### Finding the biaxial strain in the (0001) plane that gives NbN (WC type) a chosen volume per atom

Here the task is to find the biaxial strain in the (0001) plane that brings the volume per atom of NbN (WC type) to 11.172 Å³, with a tolerance of 0.020 Å³. The runs are done with SCAN in GPAW 26.7.0. Keep in mind that the only settings I am able to compute are 0, +0.75, +1.5 and +2.25 %.

I begin at 0 %, which gives 10.769 Å³. I have a value that is too low. Because stretching a crystal usually gives it more volume, the next setting to try is +1.5 %, and it yields 11.040 Å³. A linear estimate based on the last two runs points to about +2.23 %. At +2.25 %, the nearest available setting, the result is 11.178 Å³. This is near enough to 11.172 Å³, and the search is finished.

For reference, here are all of these runs in the order I carried them out.

```
strain (%)  volume per atom (Å³)
0                         10.769
1.5                       11.040
2.25                      11.178
```